The aim here is to find the strain along [11-20] under uniaxial stress at which Si7C (P3m1) has a transverse strain of 0.363 %, give or take 0.050 %, using calculations with Tersoff in LAMMPS. The calculations can only be run at a fixed set of settings, however: -1.6, -0.8, +0.8 and +1.6 %.

The opening run is made at −0.8 % and returns 0.218 %.

At this point the value is too low. It is well established that a crystal that is stretched in one direction usually shrinks across it, so −1.6 % is the sensible next step. It gives 0.449 %. No available setting hits the target. The neighbouring settings −1.6 % and −0.8 % bracket 0.363 %, yet both miss it by more than the tolerance allows. The nearest result comes from −1.6 %, with 0.449 %. Interpolating linearly between them puts the target at roughly −1.30 %.